Al5CuAg4 (P-6m2): reaching a target lattice parameter a by varying the pressure

Here I looked for the pressure that gives Al5CuAg4 (P-6m2) a lattice parameter a of 2.885 Å, allowing a deviation of 0.002 Å. All runs used PBEsol in VASP. Since the calculations can only be done at 0, 1.5, 3 and 4.5 GPa, the question really comes down to which of these settings gets closest.

At 3 GPa, the starting point, the result is 2.871 Å. The current result is too low, and pressure usually shortens the lattice parameters. Putting those two together, the next setting to try was 0 GPa. It gave 2.898 Å. The last two points, joined by a straight line, hit the target at about 1.4 GPa. The nearest setting to that is 1.5 GPa, which comes out at 2.884 Å. Since this is within the tolerance, the search is finished, with three runs in total.